The question is at which volume per atom the pressure of ZnSe (zinc blende) reaches -1.7 GPa, within 0.2 GPa. Calculations with HSE06 in VASP 6.6.1 answer it. Only the settings 21.391, 21.774, 22.301, 22.442, 22.724, 23.667, 23.859 and 24.122 Å³ are available for runs.

The search starts at 22.442 Å³. The value there is 2.1 GPa. The result up to now is too high. The relevant fact is that a smaller volume means a higher pressure. This points toward 24.122 Å³. At 24.122 Å³ the value is -2.1 GPa. A straight line through the two latest points reaches the target at roughly 23.96 Å³. The setting 23.859 Å³ comes closest. The run there gives -1.7 GPa. The result matches the target of -1.7 GPa within the tolerance. The search stops after three runs.